The question is at which strain along [010] under uniaxial stress the density of Sb2Se3 (Pnma) reaches 6.025 g/cm³, within 0.004 g/cm³. Calculations with PBE+D3(BJ) in VASP provide the answer. Only the settings -1.5, 0, +1.5 and +3 % can be examined, as the runs are restricted to these values.

Starting at 0 %, the calculation gives 6.052 g/cm³.

It is known that stretching a crystal usually lowers its density. As the result so far was too high, the search continued with +3 %, yielding 5.997 g/cm³.

A straight line through the last two results reaches the target at about +1.5 %. The nearest available setting is +1.5 %, which gives 6.023 g/cm³.

That result falls within the tolerance, which brought the search to an end.